In this example, the question is at which biaxial strain in the (001) plane the mean nearest-neighbour distance of ZrAl2O5 (Cmcm) reaches 1.8799 Å, within 0.0020 Å. To answer it, we run calculations with rigid-ion Morse in LAMMPS 22 Jul 2025. In this tutorial, the only settings we can run are 0, +1, +2 and +3 %.

To begin, a run at 0 % yields 1.8677 Å.
So far the value is too low. Since stretching a crystal usually moves its atoms apart, the next setting should lie on the side this points to, so we try +2 %. It gives 1.8916 Å.
From the last two runs, a linear estimate puts the target at roughly +1.0 %. We take +1 %, the nearest available setting, and obtain 1.8796 Å.
That is within the tolerance of the target, so the search is finished.

The table below lists every run described above, in the order in which it was made.

\begin{tabular}{lr}
\hline
strain (\%) & mean nearest-neighbour distance (Å) \\
\hline
0 & 1.8677 \\
2 & 1.8916 \\
1 & 1.8796 \\
\hline
\end{tabular}